Finding the strain along [0001] under uniaxial stress at which Bi2Te3 (R-3m) has a desired minimum direct gap

Calculations with LDA in CP2K were used to locate the strain along [0001] under uniaxial stress at which the minimum direct gap of Bi2Te3 (R-3m) came to 0.261 eV, within 0.005 eV. Only the settings 0, +0.8, +1.6 and +2.4 % were available for the calculations.

At 0 %, the initial run resulted in 0.154 eV.

An extreme setting was used first, and its result was too low. This left settings on one side only. Of these, +0.8 % was calculated next, with a result of 0.186 eV.

A linear estimate from the last two runs placed the target near +2.68 %. The run at +2.4 %, the closest available setting, yielded 0.261 eV.

With this value within the tolerance, the search ended.

The following table records every run described above, in chronological order.

```
strain (%),minimum direct gap (eV)
0,0.154
0.8,0.186
2.4,0.261
```